We set out to find which of 15 crystals that contain indium has a band gap of 1.93 eV, within 0.20 eV, calculating the band gap with LAK in VASP for one candidate at a time. All calculations start from structures that had previously been relaxed with PBE. The table below gives the mean atomic mass of each candidate, which was known before the search began.

| candidate | structure | mean atomic mass (u) |
|---|---|---|
| AlGaIn2As4 | Fmm2 | 78 |
| In2O | Pn-3m | 82 |
| In5As4P | Cm | 90 |
| Al4GaIn2P7 | Imm2 | 45 |
| Sc3InO6 | Cm | 35 |
| HfIn2SiO7 | Cm | 50 |
| Ga2In2As3P | Pmm2 | 78 |
| Y2InN3 | Immm | 56 |
| AlGaIn2N4 | Aem2 | 48 |
| Al3InO6 | R3 | 29 |
| NaInO2 | R-3m | 42 |
| InTe | I4/mcm | 121 |
| Al3In3SbAs2P3 | P31m | 66 |
| InPt5As | P4/mmm | 166 |
| Sc3In2N5 | I4/mmm | 43 |

For crystals that contain indium, previous results indicate that the band gap tends to be smaller where the mean atomic mass is higher, and the choice of the next candidate followed this trend. For Ga2In2As3P, the first candidate, the band gap turned out to be 0.70 eV. Since the value lay below the target, the next candidate was AlGaIn2N4, which has a lower mean atomic mass of 48 u, and its calculation returned 1.51 eV. This is too low, so we turned next to a crystal with a lower mean atomic mass, namely Sc3InO6, whose mean atomic mass is 35 u. It gave 4.25 eV. Drawing a straight line through the two most recent results points to a mean atomic mass of roughly 46 u. Among the candidates left, Al4GaIn2P7 lies closest, at 45 u, and its calculation returned 2.07 eV. This is the crystal that was sought, so the search ended here after four runs.